# Which of the crystals that contain boron has the wanted band gap

The task: find, among 10 crystals that contain boron, a crystal whose band gap equals 2.50 eV to within 0.10 eV. HLE17 calculations in VASP 6.6.1 handle one candidate at a time. We take the crystal structures from an earlier relaxation with r2SCAN.

The table below lists the known mean atomic mass of each candidate.

```
candidate     structure  mean atomic mass (u)
Ga2BSbAs2          P3m1                    70
BAs         zinc blende                    43
Zn2AgBO4          I-42m                    39
Al3B2As3P2          R3m                    39
B2AsN                Cm                    28
B2PN             Pmc2_1                    17
MoB                Cmcm                    53
B2SbAs               Cm                    55
AgBO2             I-42d                    38
NaBO2             I-42d                    16
```

To choose candidates, we use a trend from earlier results: among crystals that contain boron, a higher mean atomic mass mostly comes with a smaller band gap.

B2SbAs comes first. Its band gap is 1.07 eV. The value lies below the target, so the next candidate has a lower mean atomic mass: BAs at 43 u, giving 1.95 eV. A straight line through the last two results places the target at a mean atomic mass of about 36 u. Among the remaining candidates, AgBO2 comes nearest, with 38 u, and gives 2.57 eV. This meets the target 2.50 eV, so this crystal is the one we look for. The search ends after three runs.